We are looking for a crystal among 10 crystals of space group Pa-3 whose lattice parameter a is 6.84 Å to within 0.09 Å. The lattice parameter a is calculated for one candidate after another, using rVV10 in VASP.

For each candidate we already know the mean atomic mass, as the following table shows.

| candidate | mean atomic mass (u) |
|---|---|
| PdSe2 | 88.1 |
| ZrTe2 | 115.5 |
| ReTe2 | 147.1 |
| Te2C | 89.1 |
| HfO2 | 70.2 |
| TaO2 | 71.0 |
| IrO2 | 74.7 |
| NbO2 | 41.6 |
| Se2C | 56.7 |
| RuO2 | 44.4 |

For crystals of space group Pa-3, earlier results show that the mean atomic mass and the lattice parameter a mostly rise together, so that a higher mean atomic mass goes with a larger lattice parameter a. We used this trend to pick the next candidate. We begin the search with Te2C and obtain a lattice parameter a of 7.49 Å. The result is above the target. Following the rule of thumb, we turn to a lower mean atomic mass and try HfO2 (70.2 u), which gives 5.20 Å. A straight line through the last two results puts the target at a mean atomic mass of about 83.7 u. Of the candidates left, PdSe2 comes nearest, with 88.1 u, and it gives 6.35 Å. After three runs, the search ends without a match. The results so far and the rule that guided the search indicate that the crystal we want should have a mean atomic mass between 88.1 u and 89.1 u. None of the candidates left untried falls in that range, however. The closest result came from PdSe2, at 6.35 Å.